For Tl3AsSe2S (Cm) we set out to find the pressure at which its mean nearest-neighbour distance reaches 2.6519 Å, within 0.0030 Å, by calculation with PBEsol in VASP. Only the settings 0, 2, 4 and 8 GPa were available for runs, and no values between them have been computed.

The search opened with a run at 2 GPa, which gave 2.6317 Å. The value obtained so far was too low, and since pressure usually brings the atoms closer together, the search moved to 0 GPa, which gave 2.6501 Å. Since this is within the tolerance, the search was complete.